Exercise: the pressure that gives Pd2Si (Pnnm) a chosen density

Problem: for Pd2Si (Pnnm), which pressure brings the density to 10.3 g/cm³ within 0.1 g/cm³? Each trial is a PET-MAD-S 1.6 calculation in UPET. Runs are possible only at 0, 5, 10 and 15 GPa.

Run 1, at 0 GPa, gives 9.0 g/cm³. The value is too low. We know that pressure raises the density, so 10 GPa is the setting to try, and it yields 9.7 g/cm³. Drawing a straight line through the last two points puts the target near 18.6 GPa. We run the nearest setting, 15 GPa, and get 10.3 g/cm³. This is within the tolerance, and the search stops here, after three runs.